## Which pressure gives ZrRu (CsCl type) the density we want?

At which pressure does the density of ZrRu (CsCl type) reach 9.781 g/cm³, within 0.040 g/cm³? I answer this with MS2 calculations in GPAW 26.7.0. For this exercise, runs are possible at 0, 5, 10 and 20 GPa only.

At 0 GPa, the first result is 9.321 g/cm³.

The current result is too low. I use the fact that pressure raises the density to choose the side, and run 10 GPa. The result is 9.771 g/cm³.

That is within the tolerance, which ends the search.